A minimum direct gap of 0.71 eV, to within 0.04 eV, is wanted from among 9 crystals that contain cadmium. The minimum direct gap is worked out in Elk 10.4.9 with AM05, one crystal at a time. Geometries come from an earlier relaxation with PBEsol.

The candidates, with their known mean atomic mass:

```
candidate         structure  mean atomic mass (u)
ZnCdTe2               P-4m2                108.25
CdTe            zinc blende                120.00
CdSe            zinc blende                 95.69
Cd2PbSe3              I-4m2                111.49
CdS             zinc blende                 72.23
Cd2TeSe                 R3m                107.85
Cd2TeSe               P-4m2                107.85
MgCd3SeS3               R3m                 67.09
CsCdF3     cubic perovskite                 60.46
```

In earlier results for crystals that contain cadmium, the minimum direct gap was mostly smaller where the mean atomic mass was higher. This rule, limited to crystals that contain cadmium, informs the selection. The first candidate is CsCdF3, with a minimum direct gap of 4.45 eV. Since the value is too high, CdTe is chosen for its higher mean atomic mass of 120.00 u. Its result is 0.72 eV. Having found the crystal that meets the target, the search stops after two runs.